Finding the pressure that gives AlInAs2 (P-3m1) a target mean nearest-neighbour distance

To find the pressure that brings the mean nearest-neighbour distance of AlInAs2 (P-3m1) to 2.6160 Å (within 0.0030 Å), I ran a series of rVV10 calculations with the unnamed plane-wave code. You can't pick an arbitrary value here. Runs are possible only at 0, 1, 2 and 3 GPa.

A first calculation at 1 GPa comes out at 2.6093 Å.

The value so far is too low. Since pressure usually brings the atoms closer together, the next setting to try is 0 GPa, and that gives 2.6245 Å.

No setting hits the target. The neighbouring settings 0 GPa and 1 GPa give results on either side of 2.6160 Å, but neither is within the tolerance. The closer one is 1 GPa, with 2.6093 Å. A straight line between the two results reaches 2.6160 Å at about 0.6 GPa.